The aim here is to find the thickness of a hydrogen-capped film with (10-10) faces at which SiGe (R-3m) has a minimum direct gap of 2.29 eV to within 0.04 eV. We address this with PBE in the unnamed code. Runs are available at 3.4, 4.6, 5.7 and 6.9 Å and at no other settings.

Beginning at 6.9 Å, we find 1.47 eV. Because the first run was already at a limit of the range and came out too low, the remaining choices all fall on one side. 5.7 Å was next in line and produced 1.60 eV. Since the previous step had not gone far enough, we moved further in the same direction, to 4.6 Å, which gives 2.00 eV. The result moved toward the target without reaching it, so the next run goes further, to 3.4 Å. It yields 2.26 eV. The run at 3.4 Å gives 2.26 eV, which meets the target, so we stop here after four runs.